Which of 13 crystals that contain oxygen has a volume per atom of 14.516 Å³, within 0.200 Å³? We compute the volume per atom one candidate at a time with r2SCAN in VASP 6.6.1. Candidates and their mean atomic mass, known beforehand:

```
candidate      structure  mean atomic mass (u)
TaNb3Ga4O16           C2                    41
TaGaO2              R-3m                    71
GeSnO4           P-42_1m                    43
Li2TaNbO6             C2                    38
Mg2SO             P4/mmm                    24
Ag8O3F             P-3m1                    77
Hg2O               Pn-3m                   139
CaHfO3          P6_3/mmc                    53
ZnCuSn4O10          Amm2                    48
Ca2TiSnO6         P4/mmm                    34
La2YAl3O9          P-3m1                    39
NaLaZr2O6         P4/mmm                    44
ZrSi4GeSn2O16       Fmmm                    32
```

Among crystals that contain oxygen, a higher mean atomic mass has mostly gone with a larger volume per atom in earlier results. The choice follows this. We start with CaHfO3, which gives 13.985 Å³. Since the value is too low, we pick TaGaO2 with its higher mean atomic mass (71 u) and obtain 12.933 Å³. The result for TaGaO2 went against the expected trend, so factors besides the mean atomic mass matter. The search goes on. Since the value is too low, we pick Ag8O3F with its higher mean atomic mass (77 u) and obtain 14.390 Å³. That matches 14.516 Å³ within tolerance, and this crystal is the one looked for, found after three runs.